For NiRu (R-3m), I need the biaxial strain in the (0001) plane that brings the density to 10.203 g/cm³, within 0.020 g/cm³. The runs use CHGNet 0.3.0 in the chgnet package. Only 0, +1.2, +2.4 and +3.6 % can be computed, so I stay with those.

I start at +1.2 %. It gives 10.345 g/cm³. So far the result is too high. I know that stretching a crystal usually lowers its density. That points to +3.6 %, and there I got 10.092 g/cm³. A straight line through the last two runs reaches the target at about +2.5 %. The nearest setting available is +2.4 %, which gives 10.214 g/cm³. That is within the tolerance, so I stop here.